Using MACE 0.3.16 with MACE-MPA-0, we go through 10 crystals that contain zinc, one at a time, to find an elastic constant C11 of 223.85 GPa within 6.00 GPa.

Earlier work has given us the formation energy for all candidates, shown in the following table.

| candidate | structure | formation energy (eV/atom) |
|---|---|---|
| Zn8AgAu7 | Pm-3m | -0.1927 |
| ZnCd4O5 | I4/m | -1.1853 |
| ZnHgS2 | P3m1 | -0.4389 |
| ZnSnTeC | R3m | 0.4359 |
| Ti2ZnAg | P4/mmm | -0.0497 |
| Zn3CdSiSnO8 | R3m | -1.7263 |
| YTaZnRe | F-43m | 0.0289 |
| ZrZn2Ga | P4/mmm | -0.4319 |
| Mg2ZnCdO4 | P4/mmm | -1.9593 |
| ZnSiO3 | R32 | -2.1648 |

Earlier results give us a hint for crystals that contain zinc. Those whose formation energy is higher mostly have an elastic constant C11 that is lower, so we pick candidates with that in mind.

Our first calculation is for ZnSnTeC, and it gives an elastic constant C11 of 79.27 GPa. With the result below the target, the next choice is ZnCd4O5, which has a lower formation energy of -1.1853 eV/atom. Its result is 188.83 GPa. Linear estimate from the last two results: a formation energy of about -1.7035 eV/atom. The nearest remaining candidate is Zn3CdSiSnO8, with -1.7263 eV/atom, and it gives 204.47 GPa. Too low. We move to Mg2ZnCdO4, whose formation energy is lower at -1.9593 eV/atom, and get 221.72 GPa. That matches the target of 223.85 GPa, so this is the crystal we were looking for, found after four runs.